# The longitudinal speed of sound of crystals of space group Pm-3m that contain sulfur and the search for a target value

Which of 11 crystals of space group Pm-3m that contain sulfur has a longitudinal speed of sound of 4.674 km/s, within 0.050 km/s? To answer this, candidates are calculated one after another with r2SCAN in the unnamed plane-wave code.

The following table gives the known mean atomic mass of each candidate.

```json
[
  {"candidate": "Sr4TeS3", "mean atomic mass (u)": 71.8},
  {"candidate": "Sr4Te3S", "mean atomic mass (u)": 95.7},
  {"candidate": "Sn3PbS4", "mean atomic mass (u)": 86.4},
  {"candidate": "Yb4SeS3", "mean atomic mass (u)": 108.4},
  {"candidate": "Yb4Se3S", "mean atomic mass (u)": 120.1},
  {"candidate": "Lu3PbS4", "mean atomic mass (u)": 107.5},
  {"candidate": "Cd4S3O", "mean atomic mass (u)": 70.2},
  {"candidate": "Pb4Se3S", "mean atomic mass (u)": 137.2},
  {"candidate": "Pb4SeS3", "mean atomic mass (u)": 125.5},
  {"candidate": "SnPb3S4", "mean atomic mass (u)": 108.6},
  {"candidate": "Cd4SO3", "mean atomic mass (u)": 66.2}
]
```

The next candidate was chosen using a trend from earlier results for crystals of space group Pm-3m that contain sulfur: a higher mean atomic mass mostly goes with a lower longitudinal speed of sound.

For the first candidate, Sr4Te3S, the result is 3.962 km/s.

The value lies below the target. The next candidate, Cd4SO3, has a lower mean atomic mass of 66.2 u and gives 5.016 km/s.

The last two results give a linear estimate of about 75.8 u for the mean atomic mass. Among the candidates left, Sr4TeS3 is closest with 71.8 u, and its result is 4.694 km/s.

This crystal meets the target within the tolerance, which ended the search after three runs.